Strain along [001] under uniaxial stress as a route to a target transverse strain in ZnS (zinc blende)

The aim is to find the strain along [001] under uniaxial stress at which ZnS (zinc blende) has a transverse strain of -1.06 %, within 0.10 %. Each run is an LDA calculation in SIESTA. A run can be set up at -3, -1.5, +1.5 and +3 %, but not at any other setting.

The first run, at -1.5 %, gives 0.58 %. The current result is too high, and a crystal that is stretched in one direction usually shrinks across it. The search therefore continues with +1.5 %, which gives -0.56 %.

A straight line through the last two runs reaches the target at about +2.8 %. The nearest available setting is +3 %, which gives -1.10 %. That lies within the tolerance around the target of -1.06 %. The search stops here.